### Matching a set value of Young's modulus in a screen of crystals with the Heusler structure

The search concerned 13 crystals with the Heusler structure. A Young's modulus of 70.18 GPa, with a tolerance of 8.00 GPa, was to be found, and the candidates were calculated one at a time at the PET-OMat-S level with UPET 0.3.1. The table below gives the volume per atom of each candidate, as obtained in earlier calculations.

| candidate | volume per atom (Å³) |
|---|---|
| Mn2FeCo | 11.25 |
| MnCo2Ge | 11.79 |
| Ti2CrPt | 14.75 |
| Ti2AlMo | 16.02 |
| Li2AgAu | 15.58 |
| Al2NiCu | 12.52 |
| AlNi2Mo | 12.87 |
| Hf2TiMo | 18.98 |
| MnGaCo2 | 11.52 |
| NaLi2P | 15.21 |
| MgInAg2 | 19.24 |
| In2NiAg | 18.09 |
| AlCo2Ag | 13.01 |

The selection is guided by earlier results for crystals with the Heusler structure, in which a larger volume per atom mostly went with a lower Young's modulus.

1. The search was started with Li2AgAu. Its Young's modulus was found to be 30.52 GPa.
2. A result below the target was obtained, so Ti2CrPt was selected, having a smaller volume per atom of 14.75 Å³. The calculation gave 196.95 GPa.
3. Drawing a straight line through the previous two results pointed to a volume per atom of about 15.38 Å³. Among those left, NaLi2P (15.21 Å³) was closest. Its result was 65.08 GPa.

This crystal is therefore the one that was sought, and the search is ended.